Which of 14 crystals of space group Cm has a band gap of 2.44 eV, within 0.10 eV? The band gap is computed one candidate at a time with LDA in SIESTA. Geometries come from an earlier relaxation with PBEsol. The table gives the mean atomic mass, known beforehand for all candidates.

| candidate | mean atomic mass (u) |
|---|---|
| AlGaInN3 | 42.26 |
| Zn2Al3GaO8 | 29.24 |
| HfVSiGe | 82.54 |
| YSc2Ga3N6 | 39.34 |
| ScGa2BN4 | 31.41 |
| ZnCdSe2 | 83.93 |
| SiGe4Sn3 | 84.34 |
| Ge5C7 | 37.27 |
| Si2GeSn | 61.88 |
| Mg6BiAs3 | 57.96 |
| AlGa4As4P | 63.65 |
| GaAl3N4 | 25.84 |
| Mn2CuBiSe4 | 87.29 |
| ZnCd2HgS4 | 77.38 |

The choice uses a trend from earlier results for crystals of space group Cm: where the mean atomic mass is higher, the band gap is mostly smaller. Starting with AlGa4As4P: 0.95 eV. As the value fell short of the target, ScGa2BN4, whose mean atomic mass is lower at 31.41 u, was calculated next and gave 2.21 eV. Fell short. Next, GaAl3N4, whose mean atomic mass is lower at 25.84 u, gives 3.66 eV. A linear estimate from the last two points gives a mean atomic mass of about 30.53 u. Zn2Al3GaO8 (29.24 u) is nearest and gives 2.48 eV. It matches 2.44 eV, which ends the search after four runs.